Target: a density of 6.10 g/cm³ for In6Se7 (P2_1/m), within 0.01 g/cm³. Calculations with PET-MAD-S 1.6 in UPET 0.3.1 search over biaxial strain in the (100) plane. Available settings for runs: -2.25, -1.5, -0.75 and 0 %, and none in between.

Run one: 0 %, with 6.04 g/cm³.

It is known that stretching a crystal usually lowers its density. With the current value too low, the next setting is -0.75 %, giving 6.09 g/cm³. The result lies within tolerance, and the search is complete after two runs.